Sought: a crystal among 12 crystals that contain titanium whose elastic constant C11 is 258.37 GPa, within 10.00 GPa. The elastic constant C11 is obtained with PET-OMat-S in UPET, for one candidate at a time. Values of the mean nearest-neighbour distance from earlier calculations are given below for all candidates.

```
candidate   structure  mean nearest-neighbour distance (Å)
TiNb5CN5         P4mm                                2.160
Ti2AlMoC2      P6_3mc                                2.221
Ca2TiNiO6      P4/mmm                                2.044
Ti3InN4         Pm-3m                                2.191
Ti4BS2N         P-3m1                                2.265
TiNbAl2Ni4       R-3m                                2.541
Ti5C2N3        I4/mmm                                2.127
Ti2CoCu          P4mm                                2.550
HfTiGe2        P4/mmm                                2.663
Ti2AlW         P4/mmm                                2.747
ZrTiAg         P4/nmm                                2.872
TiCrSe2         P-3m1                                2.609
```

A trend known from earlier results for crystals that contain titanium was used: a larger mean nearest-neighbour distance mostly goes with a lower elastic constant C11.

1. For the first candidate, Ti2AlMoC2, a value of 335.34 GPa is found.
2. The last value lies above the target. Moving to a larger mean nearest-neighbour distance, Ti4BS2N (2.265 Å) is calculated, and 276.53 GPa is obtained.
3. A crystal with a larger mean nearest-neighbour distance is required, as the last value is too high. Ti2CoCu, whose mean nearest-neighbour distance is 2.550 Å, yields 192.51 GPa.
4. The last value lies below the target. Moving to a smaller mean nearest-neighbour distance, TiNbAl2Ni4 (2.541 Å) is calculated, and 261.90 GPa is obtained.

The target 258.37 GPa is thereby met, so this crystal was taken as the one looked for.